The search looked for an electronic permittivity of 5.9, within 0.2, among 9 crystals that contain zinc. Each candidate was calculated in turn in Quantum ESPRESSO at the PBE level.

The band gap of each candidate, known from earlier calculations, was as follows.

| candidate | band gap (eV) |
|---|---|
| Zn2CdS3 (Cmc2_1) | 1.7 |
| ZnS (zinc blende) | 2.0 |
| Mg2ZnCdS4 (I-42m) | 2.3 |
| MgZn3Te4 (Pmm2) | 1.3 |
| ZnSiP2 (I-42d) | 1.4 |
| Zn2SeS (P-4m2) | 1.5 |
| MgZnO2 (P-4m2) | 1.9 |
| ZnAl2O4 (spinel) | 3.9 |
| CdZnS2 (P-4m2) | 1.3 |

The choice of candidates followed earlier results for crystals that contain zinc, in which a larger band gap mostly came with a lower electronic permittivity.

MgZn3Te4 was calculated first. Its electronic permittivity was 8.0. To bring the value down, ZnS was calculated next, its band gap being 2.0 eV and thus larger. The result was 6.0. With this result the crystal sought was found, and no further candidates were calculated.